Al3Ga5As8 (Cm): setting the lattice parameter c by pressure

Our goal here: a lattice parameter c of 6.71 Å for Al3Ga5As8 (Cm), within 0.01 Å, by choosing the right pressure. All runs are done with GFN1-xTB in tblite. The available settings are 0, 2, 4 and 8 GPa. Nothing in between can be computed.

At 0 GPa, our first calculation gives 6.95 Å. It helps to remember that pressure usually shortens the lattice parameters. Our value is too high, so 4 GPa is the next setting on the right side, and it gives 6.81 Å. Fitting a straight line to the last two points gives about 6.9 GPa. The closest setting we can use is 8 GPa, with a result of 6.71 Å. The result lies within the tolerance, which completes the search.